We want the volume per atom of Hf3NbC4 (Pm-3m) to be 11.772 Å³, within 0.030 Å³, and vary the pressure to get there. The calculations use r2SCAN in the unnamed plane-wave code. Possible runs are restricted to the settings 0, 4, 8 and 16 GPa.

The first run, at 0 GPa, gives 12.132 Å³.

So far the result is too high. From physics we know that pressure lowers the volume per atom. Following that, the next run is at 4 GPa, which gives 11.954 Å³.

From the last two results, a straight line meets the target at roughly 8.1 GPa. The run at 8 GPa, the closest available, gives 11.788 Å³.

This is within the tolerance, so the search stops here.